## Which biaxial strain in the (001) plane gives the wanted volume per atom for ZrNbN2 (P4/mmm)

At which biaxial strain in the (001) plane does the volume per atom of ZrNbN2 (P4/mmm) equal 12.021 Å³, within 0.030 Å³? Calculations with r2SCAN in the unnamed code settle it. Settings are fixed in advance. They are 0, +1.2, +2.4 and +3.6 %, and runs are possible at these only.

At 0 %, the first calculation gives 11.381 Å³. So far the result is too low. Since stretching a crystal usually gives it more volume, the search moves to +1.2 %. That run gives 11.581 Å³.

The last two runs suggest, on a straight line, a setting of about +3.8 %. The nearest available one is +3.6 %. At +3.6 %, the value is 12.023 Å³. This lies within the tolerance. The search took three runs.